Task: determine the biaxial strain in the (0001) plane for which the band gap of Ce2SnPbO6 (R3) equals 1.28 eV to within 0.01 eV, using PBEsol calculations in VASP 6.6.1. The available settings are 0, +1, +2 and +3 %. Runs cannot be performed anywhere else.

Run 1 at +3 %: 1.35 eV.

The first run, at the outermost setting, gave a value that is too high. With that, the search can only move in one direction. Next comes +1 %, with a result of 1.25 eV.

A straight line through the two latest results meets the target near +1.6 %, so the next run is at +2 %: 1.28 eV.

That lies within the tolerance, and the search is complete after three runs.